**Finding the strain along [100] under uniaxial stress that gives ZrO2 (P2_1/c) a chosen volume per atom**

Using rigid-ion Morse in LAMMPS, we search for the strain along [100] under uniaxial stress at which the volume per atom of ZrO2 (P2_1/c) equals 11.71 Å³, give or take 0.02 Å³. Since calculations could be done at -2.4, -1.2, 0, +1.2 and +2.4 % only, the question must be answered among these values.

At 0 %, the starting point, the result is 11.80 Å³. The value so far is too high. Since stretching a crystal usually gives it more volume, the next setting to try is −1.2 %, which gives 11.71 Å³. The result is therefore acceptable and no further runs are needed.